## Adjusting the strain along [010] under uniaxial stress until Al8AsP7 (Pmm2) has the wanted volume per atom

I search for the strain along [010] under uniaxial stress that gives Al8AsP7 (Pmm2) a volume per atom of 21.45 Å³, within 0.02 Å³. The runs use PBE in CP2K 2026.2. I can run the calculations at -1, 0, +1 and +2 % and at no other settings.

The first result, at 0 %, is 21.22 Å³.

The value so far is too low. Since stretching a crystal usually gives it more volume, I move to +1 %, which gives 21.33 Å³.

The linear estimate from the last two runs puts the target at about +2.1 %. At +2 %, the closest setting I can use, the value is 21.44 Å³.

That result is close enough to 21.45 Å³, and the search ends after three runs.